### The density of RuSnAs2 (R3m) as a function of pressure: locating the target

This part of the work searches over pressure for RuSnAs2 (R3m) until its density matches 6.28 g/cm³ to within 0.01 g/cm³, using PBE calculations in VASP. We can carry out the calculations at 0, 0.5, 1 and 2 GPa, and at no other settings.

At 0 GPa, the starting point, the result is 6.19 g/cm³. So far the result is too low. Since pressure raises the density, we moved to 0.5 GPa next, and that gave 6.23 g/cm³. Following a straight line through the last two runs, the target should be near 1.12 GPa. At 1 GPa, the nearest setting available, we get 6.28 g/cm³. With that inside the tolerance, we can stop. The search used three runs altogether.